The question is which biaxial strain in the (0001) plane gives BiTe (P-3m1) a mean nearest-neighbour distance of 3.0849 Å, allowing 0.0005 Å. It is settled by PET-OMat-S+D3(BJ) calculations in UPET 0.3.1. Calculations are available only at the following settings: -1.5, -1, -0.5 and 0 %.

A first calculation at 0 % returns 3.0948 Å. So far the result is too high, and stretching a crystal usually moves its atoms apart. The search therefore moves to -0.5 %, which gives 3.0913 Å.

On a straight line through the previous two results the target falls at about -1.41 %. Running at -1.5 %, the nearest setting, gives 3.0847 Å. The search is complete after three runs, since the result lies within the tolerance.